**Choice of a crystal among crystals that contain lutetium by band gap**

Which of 11 crystals that contain lutetium has a band gap of 4.29 eV, within 0.20 eV? The band gap is calculated with HSE06 in the unnamed code, one candidate at a time.

From earlier calculations, the candidates have the following values of volume per atom:

| candidate | structure | volume per atom (Å³) |
|---|---|---|
| LaLuSe3 | Pnma | 27.593 |
| Lu2C | R-3m | 20.991 |
| LaLu3Al4O12 | Im-3m | 10.015 |
| LuTaO4 | Cmc2_1 | 13.094 |
| LuAl2BiO6 | P4/mmm | 10.141 |
| LuYAl2O6 | P4/mmm | 9.844 |
| Lu3MgO | Pm-3m | 21.063 |
| LuSiO | R-3m | 16.352 |
| LuVO4 | I4_1/amd | 12.809 |
| LaLuGa2O6 | R32 | 11.282 |
| Lu2TaN3O | Immm | 13.175 |

Among crystals that contain lutetium, a larger volume per atom has mostly gone with a smaller band gap in earlier results, and the search uses this as a guide.

1. For the first candidate, LuSiO, the band gap comes out as 1.29 eV.
2. The result is too low. A crystal with a smaller volume per atom follows, LuYAl2O6 at 9.844 Å³, and gives 4.52 eV.
3. By a linear estimate, the target lies at a volume per atom of about 10.307 Å³. The next candidate is LuAl2BiO6, nearest at 10.141 Å³, with a result of 4.27 eV.

Its result meets the target of 4.29 eV within the tolerance, and the search among the crystals ends.